# A screen of crystals of space group P6_3/mmc for a chosen density

We have 12 crystals of space group P6_3/mmc. We want one whose density is 13.5 g/cm³, give or take 0.3 g/cm³. The density comes from r2SCAN calculations in the unnamed plane-wave code, one crystal after another. For every candidate, we already know the mean atomic mass:

```json
[
  {"candidate": "V2AlC", "mean atomic mass (u)": 35.22},
  {"candidate": "Hf2PbC", "mean atomic mass (u)": 144.05},
  {"candidate": "AlBiO3", "mean atomic mass (u)": 56.79},
  {"candidate": "Zr4SiC3", "mean atomic mass (u)": 53.63},
  {"candidate": "ZrNb2C", "mean atomic mass (u)": 72.26},
  {"candidate": "SrZnSi", "mean atomic mass (u)": 60.36},
  {"candidate": "Sc3GeC2", "mean atomic mass (u)": 38.59},
  {"candidate": "TiNb2AlC2", "mean atomic mass (u)": 47.45},
  {"candidate": "Ti4SiC3", "mean atomic mass (u)": 31.95},
  {"candidate": "Hf4SiC3", "mean atomic mass (u)": 97.26},
  {"candidate": "BaNiS3", "mean atomic mass (u)": 58.44},
  {"candidate": "RbCuCl3", "mean atomic mass (u)": 51.07}
]
```

Earlier results for crystals of space group P6_3/mmc show that a higher mean atomic mass mostly goes with a higher density. This guides the choice. The first candidate is Hf4SiC3. Its density comes out at 11.5 g/cm³. Below the target. Next candidate: Hf2PbC, with a higher mean atomic mass of 144.05 u. Result: 13.3 g/cm³. The result is within the tolerance of the target. We have found the crystal.